This section looks for a minimum direct gap of 1.34 eV, to within 0.04 eV, among 12 crystals that contain selenium. The minimum direct gap of each candidate is computed separately with WC in GPAW 26.7.0. Before these calculations, all structures had been relaxed with PBEsol.

For all candidates, the mean atomic mass is known in advance:

| candidate | structure | mean atomic mass (u) |
|---|---|---|
| Zn2CdSe2S | I-4m2 | 72.2 |
| MgCd2HgSe4 | Cm | 95.7 |
| Cd2SeS | Pmc2_1 | 84.0 |
| MgCd2Se3 | I-4m2 | 81.0 |
| MgZn2Se3 | P3m1 | 65.3 |
| Zn2Sn2SeS3 | P3m1 | 67.9 |
| Mg3Cd3SeS5 | P3m1 | 54.1 |
| Mg4TeSe3 | P3m1 | 57.7 |
| Zn5PbTe5Se | P3m1 | 104.3 |
| Bi2Se3 | Pnma | 131.0 |
| Mg5HgTeSe5 | P3m1 | 70.4 |
| NaAgB2Se4 | I422 | 58.5 |

For crystals that contain selenium, earlier results indicate that the minimum direct gap is mostly smaller where the mean atomic mass is higher. The choice of candidates follows this.

The search begins with MgZn2Se3. Its minimum direct gap is 1.42 eV.

This lies above the target. With its higher mean atomic mass of 70.4 u, Mg5HgTeSe5 is calculated next and gives 0.58 eV.

A linear estimate from the last two results places the target near a mean atomic mass of 65.8 u. The closest remaining candidate is Zn2Sn2SeS3, at 67.9 u, with 1.23 eV.

The search produced no match. Its rule and the results obtained narrow the required mean atomic mass to between 65.3 u and 67.9 u, and no candidate still untested lies in that range. Of the crystals computed, MgZn2Se3 gave the closest value, 1.42 eV.